Which of 11 films that contain oxygen has an ionisation energy of 8.08 eV, within 0.20 eV? The ionisation energy is calculated with PBE+D3(BJ) in CP2K 2026.2, one candidate at a time.

Earlier calculations provide the mean nearest-neighbour distance for each candidate, as listed in the table.

```
candidate      crystal structure    film  mean nearest-neighbour distance (Å)
GeSnO4(100)              P-42_1m   9.2 Å                                1.920
LiGaO2(110)               P4/mmm   6.4 Å                                1.928
Bi2TeO2(101)              I4/mmm   3.8 Å                                2.356
LaBiSe2O(101)             P4/nmm   7.9 Å                                2.550
CeO2(111)               fluorite   6.3 Å                                2.342
SrCuO2(001)                 Cmcm   7.8 Å                                2.044
GeO2(0001)                P3_221   7.6 Å                                1.775
MgO(001)               rock salt   8.5 Å                                2.125
AlGaO3(0001)                 R-3   8.8 Å                                1.870
In2O3(0001)                 R-3c   9.7 Å                                2.109
SiO2(110)                 rutile  14.8 Å                                1.745
```

Among films that contain oxygen, earlier results link a larger mean nearest-neighbour distance to a lower ionisation energy in most cases. This guides the search.

For SrCuO2(001), the first candidate, the ionisation energy is 3.94 eV. The value falls short of the target. A smaller mean nearest-neighbour distance is called for. SiO2(110) has 1.745 Å and gives 8.02 eV. This is the crystal that was sought.